For 14 crystals that contain manganese, the aim was to find one with a density of states near the Fermi level of 0.551 states/eV per atom, within 0.030 states/eV per atom. The density of states near the Fermi level was obtained one candidate at a time, with PW91 in FLEUR MaX-R8.1. All structures used here had first been relaxed with PBE. The candidates are listed below together with their mean atomic mass, known from before.

```
candidate,structure,mean atomic mass (u)
MnFeCoNi,Pmmm,57.10
Mn3Ru3Ge2,Amm2,76.66
LaMnPb2,I4/mmm,152.06
MnAl2Ag,P4/mmm,54.19
MnFeB2,Amm2,33.10
MnZnO2,I4_1/amd,38.08
Mn3Co3Ge2,Amm2,60.86
MnIr3N,Pm-3m,129.12
MnAl2Cu,P4/mmm,43.11
MnFe4CoNi2,P4/mmm,56.83
MnCoNiPd,Pmmm,69.75
Mn3Co2Ni,P4/mmm,56.90
MnPt3,Cu3Au type,160.04
MnFeNi2,P4/mmm,57.04
```

The candidates were chosen with the help of earlier results for crystals that contain manganese, in which a higher mean atomic mass mostly goes together with a higher density of states near the Fermi level.

For MnCoNiPd, the first candidate, the density of states near the Fermi level came out as 1.082 states/eV per atom. The result exceeded the target, and MnFeB2, whose mean atomic mass was 33.10 u, was chosen for its lower mean atomic mass. It gave 0.540 states/eV per atom. This lies within the tolerance, and the search was stopped after two runs, with this crystal as the result.